Calculations with rev-vdW-DF2 in Quantum ESPRESSO are used to determine the biaxial strain in the (0001) plane at which the mean nearest-neighbour distance of MoS2 (P6_3/mmc) equals 2.4007 Å, within a tolerance of 0.0020 Å. Runs are available at -1.5, 0, +1.5 and +3 % and at no other settings.

A first calculation is made at 0 %. The result is 2.4098 Å. Because the current value is too high and stretching a crystal usually moves its atoms apart, the setting is moved accordingly. The run at −1.5 % gives 2.3996 Å. With this value the target of 2.4007 Å is met within the tolerance, and the search is finished.